## Which of the crystals of space group Amm2 has the band gap we want

Let's search 11 crystals of space group Amm2 for one whose band gap comes to 1.42 eV, within 0.08 eV, calculating one candidate at a time with LDA in SIESTA 5.4.2. Just so it's clear where the structures come from, they had been relaxed with r2SCAN beforehand, not with the method used for these values.

The table gives the mean atomic mass for all the candidates, known beforehand.

| candidate | mean atomic mass (u) |
|---|---|
| ZrNbPt2 | 143.6 |
| TaVB2 | 63.4 |
| Al4P3N | 26.9 |
| GaInP2 | 61.6 |
| ZrSi3C4 | 27.9 |
| HfSi3C4 | 38.8 |
| Ta2VN3 | 75.8 |
| Sr4Ga2PN | 66.9 |
| TiSi3C4 | 22.5 |
| KNbO3 | 36.0 |
| KScTi2O6 | 27.6 |

Going by earlier results for crystals of space group Amm2, those whose mean atomic mass is higher mostly have a band gap that is smaller. That steers the next pick. Our first calculation is for Ta2VN3, which comes to 0.00 eV. The result lies below the target. The next candidate therefore has a lower mean atomic mass, namely TiSi3C4 at 22.5 u, and gives 1.37 eV. So this is the crystal we were looking for.